Using SIESTA 5.4.2 and PBE, the electron affinity is calculated for candidates from a set of 14 films with (010) faces, one at a time, until a value within 0.060 eV of 3.491 eV is found. The crystal structures were relaxed beforehand with PBEsol.

Earlier calculations give the following values of band gap for the candidates.

```
candidate         crystal structure    film  band gap (eV)
SnS(010)                       Pnma   8.0 Å            1.1
AlIn2Cu3O6(010)                C2/m   4.7 Å            0.3
Ga3InAs4(010)                    Cm   4.1 Å            1.8
Al2Ga3AsP4(010)                  Cm   3.9 Å            1.9
AlGa4SbAs4(010)                  Cm   6.1 Å            0.2
Ga2SiGeO7(010)                   Cm   4.1 Å            1.8
AlGaIn2As3P(010)                 Cm  10.3 Å            0.9
GaInAs2(010)                     Cm   6.2 Å            0.4
Pb6SeS5(010)                   C2/m  12.6 Å            1.0
YTaO4(010)                     P2/c  10.8 Å            4.1
Zn5TeSe3S(010)                 Imm2   4.0 Å            2.4
Zn2SeS(010)                      Cm   7.8 Å            2.6
Zn3CdO4(010)                     Cm   5.0 Å            1.5
ZrGeO4(010)                    Cmmm  16.7 Å            0.9
```

For films with (010) faces, earlier results indicate that band gap and electron affinity mostly move in opposite directions: a larger band gap goes with a smaller electron affinity. This relation is used to select candidates. Starting with SnS(010), the calculation yields an electron affinity of 3.956 eV. The value is too high. Ga3InAs4(010), with its larger band gap of 1.8 eV, is calculated next and yields 3.524 eV. This crystal is the one sought, and the search ends.